**Finding the biaxial strain in the (0001) plane that sets the density of In5As2P3 (R3m)**

For In5As2P3 (R3m), the biaxial strain in the (0001) plane is varied until the density lies within 0.010 g/cm³ of 4.933 g/cm³. The density at each setting is calculated with GFN1-xTB in tblite. Runs are available only at -2.4, -1.2, 0, +1.2 and +2.4 %.

The search starts at -1.2 %, where the value is 5.071 g/cm³.

The result so far is too high. Since stretching a crystal usually lowers its density, the next run uses 0 %, which gives 5.003 g/cm³.

From the last two runs, a straight line places the target at roughly +1.2 %, so the nearest available setting, +1.2 %, is run next and gives 4.936 g/cm³.

This is within the tolerance, and the search ends.